## Screening crystals of space group Cm by band gap

Using PBE in Quantum ESPRESSO, we calculate the band gap of 9 crystals of space group Cm one at a time until one reaches 0.581 eV, within 0.020 eV. Previous calculations supply the formation energy for all candidates, which the table shows.

| candidate | formation energy (eV/atom) |
|---|---|
| MgZn3Cd3O7 | −1.3786 |
| Al4GaInN6 | −0.9419 |
| Ga4SbAs5 | −0.2099 |
| CdSn5O6 | −1.1918 |
| Si4Ge4SnC | 0.1995 |
| GaIn3Sb4 | −0.1205 |
| FeCo2Pt | −0.0495 |
| Ga2Cd3SnO8 | −1.4029 |
| ZnCdPb3Se5 | −0.4991 |

For crystals of space group Cm, earlier results link a higher formation energy to a smaller band gap in most cases. We let this steer the search. The first candidate is FeCo2Pt. It gives 0.000 eV. Too low. A lower formation energy should help, so we try ZnCdPb3Se5 (−0.4991 eV/atom) and get 0.591 eV. So this is the crystal we want. The search takes two runs in total.